The question is which biaxial strain in the (100) plane brings the band gap of AlGaO3 (Cm) to 5.87 eV, within 0.01 eV. Calculations with PBE0@PBE in GPAW 26.7.0 answer it. Before these calculations, each structure was relaxed with PBEsol. The set of possible settings is limited to -2.4, -1.6, -0.8 and 0 %.

Starting at -2.4 % yields 6.02 eV. The first setting lay at the edge of the range. The resulting value was too high. The search could only continue in one direction. It continued with -1.6 %. The value there is 5.95 eV. A straight line through the last two results points to roughly -0.69 %. The next run uses -0.8 %, the nearest setting. It yields 5.87 eV. This matches the target within the tolerance. The search ends here.